# Selecting one of the crystals of space group P3m1 by its band gap

Which of 8 crystals of space group P3m1 has a band gap of 0.769 eV, within 0.050 eV? We calculate the band gap with G0W0@PBEsol in VASP, one candidate at a time. Geometry: relaxed with PBEsol before the calculations shown here.

The table below gives the mean atomic mass of all candidates. These values are known beforehand.

| candidate | mean atomic mass (u) |
|---|---|
| Ca2PCl | 37 |
| GaBPN | 31 |
| MgZn2Te3 | 90 |
| Ca2BiCl | 81 |
| MgCdHgSe3 | 96 |
| ScAlGaN3 | 31 |
| Ca2AsCl | 48 |
| Ca2SbCl | 59 |

In crystals of space group P3m1, mean atomic mass and band gap mostly move in opposite directions: a higher mean atomic mass goes with a smaller band gap. Earlier results show this, and we use it here. First candidate: Ca2SbCl. Result: 2.010 eV. Above the target. Next candidate: MgCdHgSe3, with a higher mean atomic mass of 96 u. Result: 0.762 eV. So the search ends with this crystal, close enough to 0.769 eV.